Which of 11 crystals that contain vanadium has a formation energy of -0.278 eV/atom, to within 0.010 eV/atom? The formation energy is calculated with PBE+D3(BJ) in GPAW, one candidate at a time.

Earlier calculations have provided the mean nearest-neighbour distance for every candidate. These are collected in the following table.

| candidate | structure | mean nearest-neighbour distance (Å) |
|---|---|---|
| ZrV2Se5S | P3m1 | 2.52 |
| VSbSe4 | P6_3/mmc | 2.65 |
| VMoSeS3 | P3m1 | 2.39 |
| NbVW2SeS7 | Pm | 2.40 |
| VW3Se6S2 | P3m1 | 2.48 |
| TiVWMoS8 | Pmm2 | 2.38 |
| VW2MoS8 | P-6m2 | 2.39 |
| TaV2AsS6 | Cm | 2.27 |
| TaVSe2S2 | P3m1 | 2.45 |
| Ti2VTe3Se3 | P3m1 | 2.59 |
| VS2 | CdI2 type | 2.34 |

We are guided by earlier results for crystals that contain vanadium: within this group, a larger mean nearest-neighbour distance mostly goes with a higher formation energy.

1. Take VW2MoS8 first. Its calculated formation energy is -0.986 eV/atom.
2. The target has not been reached, and so the next choice is Ti2VTe3Se3, with a larger mean nearest-neighbour distance (2.59 Å). This gives -0.770 eV/atom.
3. The result is below the target. The next candidate should have a larger mean nearest-neighbour distance, and VSbSe4, at 2.65 Å, gives -0.277 eV/atom.

So this is the crystal we were seeking, and no further candidates need be examined.